We want to find the biaxial strain in the (001) plane at which CrMoO6 (Amm2) has a strain normal to the plane of −1.82 %, allowing a tolerance of 0.20 %. The calculations use r2SCAN in VASP. Only the settings -1.5, -0.75, +0.75 and +1.5 % were available for the runs.

The first run, at +0.75 %, gives −0.93 %.

With the value too high, the choice of the next setting follows from the fact that a crystal that is stretched in a plane usually gets thinner across it. Accordingly, +1.5 % is tried next, and it yields −1.75 %.

The search is therefore complete after two runs.